## Finding the strain along [100] under uniaxial stress that gives Ga3InSbP3 (Pmm2) a chosen uniaxial stress

For Ga3InSbP3 (Pmm2), we search for the strain along [100] under uniaxial stress at which the uniaxial stress equals -2.4 GPa within 0.2 GPa. All runs use GFN1-xTB in tblite 0.8.0. Runs are possible at -2.4, -1.2, +1.2 and +2.4 %, and at no other setting.

A first run at -1.2 % returns -1.1 GPa. The current result is too high. We use the fact that more stretching needs more tensile stress and choose -2.4 % as the next setting. This run gives -2.3 GPa. We accept this result, since it falls within the tolerance around the target -2.4 GPa. The search ends after two runs.